## Searching crystals that contain silicon for a wanted minimum direct gap

The question was which of these 10 crystals that contain silicon has a minimum direct gap of 1.41 eV, give or take 0.09 eV. I ran the candidates one by one with r2SCAN in the unnamed code. All crystal structures come from an earlier relaxation with PBE. The table lists the mean atomic mass of each candidate. These values were known beforehand.

\begin{tabular}{lr}
\hline
candidate & mean atomic mass (u) \\
\hline
Zr2SiGeO8 (Cmmm) & 34.3 \\
ZrSi2N4 (Pm) & 29.1 \\
Si2SnC3 (Cm) & 35.2 \\
HfSi6C7 (R3m) & 30.8 \\
Al2SiGeO7 (Cm) & 24.2 \\
Si4SnC5 (R3m) & 29.1 \\
Si4PbC5 (R3m) & 38.0 \\
ZrSi5N8 (I-4) & 24.6 \\
Si5PbN8 (Pm) & 32.8 \\
ZrSiC2 (P3m1) & 35.8 \\
\hline
\end{tabular}

Earlier results help here. For crystals that contain silicon, those with a higher mean atomic mass mostly show a smaller minimum direct gap. So the mean atomic mass guides the search.

The first run was for Si5PbN8. It gave a minimum direct gap of 1.96 eV.

The value was too high, so the next candidate needed a higher mean atomic mass. Si2SnC3 has 35.2 u. Its result was 1.63 eV.

A linear estimate from the last two results points to a mean atomic mass near 36.8 u. The closest remaining candidate is ZrSiC2 (35.8 u). The result was 1.44 eV.

ZrSiC2 comes out at 1.44 eV, which meets the target. That took three runs.